The aim is to find the biaxial strain in the (0001) plane at which Ge (P6_3/mmc) has an in-plane stress of -3.8 GPa (tolerance 0.4 GPa). Calculations were run with PET-MAD-S 1.6 in UPET 0.3.1. The available settings are limited to -2.4, -1.2, +1.2 and +2.4 %.

A first calculation at +2.4 % returns 3.1 GPa. It is known that more stretching needs more tensile stress. As the value at this point was too high, +1.2 % was chosen next and returned 1.6 GPa. A straight line through the last two runs reaches the target at about -3.1 %. The nearest available setting is -2.4 %, which gives -4.0 GPa. The result falls within the tolerance, which completes the search.

Below is a complete list of the runs described in this section, in chronological order.

```
strain (%)	in-plane stress (GPa)
2.4	3.1
1.2	1.6
-2.4	-4.0
```